For ZrSi (Cmcm), the question is which biaxial strain in the (010) plane gives a volume per atom of 17.48 Å³, to within 0.03 Å³. It is answered with PBE calculations in Quantum ESPRESSO 7.5. Runs can be performed only at -2.25, -1.5, -0.75 and 0 %.

Starting at 0 % gives 17.70 Å³. The value so far is too high. Since stretching a crystal usually gives it more volume, the next setting is -1.5 %, which gives 17.27 Å³. Drawing a straight line through the last two results gives about -0.77 %, so the next run is at -0.75 %, the nearest setting. It gives 17.48 Å³. With 17.48 Å³ at -0.75 %, the target of 17.48 Å³ is reached after three runs.